### Tuning the energy above the undeformed crystal of SnO2 (rutile) by shear strain ε_xz

Task: find the shear strain ε_xz at which SnO2 (rutile) has an energy above the undeformed crystal of 2.4 meV/atom (tolerance 0.3 meV/atom). Method: PBE, in the unnamed plane-wave code. Restriction: the setting is limited to +0.33, +0.67, +1, +1.33, +1.67 and +2 %.

Run 1 (+2 %): 5.3 meV/atom. The value so far is too high. Since the energy rises as the crystal is deformed further, the next setting is +1.67 %, on the side this indicates. It gives 3.7 meV/atom. Since the last step did not go far enough, the next run is further on, at +1 %. Result: 1.3 meV/atom. The results at +1 % and +1.67 % lie on either side of the target. At +1.33 %, between the two: 2.4 meV/atom. This is within the tolerance, and the search ends.